## Tuning the mean nearest-neighbour distance of Ge (diamond) by biaxial strain in the (001) plane

For Ge (diamond), the biaxial strain in the (001) plane that gives a mean nearest-neighbour distance of 2.4701 Å, within 0.0007 Å, is sought with PET-OMAD-S calculations in UPET 0.3.1. Available settings for runs: 0, +0.5, +1 and +1.5 %, and none in between.

Starting at 0 % gives 2.4557 Å. Because stretching a crystal usually moves its atoms apart, a value that is too low points to +0.5 %. That setting gives 2.4601 Å. On a straight line through the last two points, the target lies at about +1.64 %. A run at the nearest setting, +1.5 %, gives 2.4698 Å. That is close enough to 2.4701 Å, within tolerance, so no further run is made.

Every run described, listed in order:

| strain (%) | mean nearest-neighbour distance (Å) |
|---|---|
| 0 | 2.4557 |
| 0.5 | 2.4601 |
| 1.5 | 2.4698 |